### The strain along [11-20] under uniaxial stress at which BeO (wurtzite) attains a given band gap

For BeO (wurtzite), the aim is a band gap of 7.36 eV, within 0.01 eV, by adjusting the strain along [11-20] under uniaxial stress. Each run is calculated with PBE in SIESTA 5.4.2. No settings other than 0, +1, +2 and +3 % were accessible to the calculations.

At 0 %, the first run yields 7.50 eV. The value from the first run, made at an extreme setting, exceeds the target. With the search thus confined to one side, +2 % follows and gives 7.36 eV. The result meets the target of 7.36 eV within the tolerance, so the search stops here.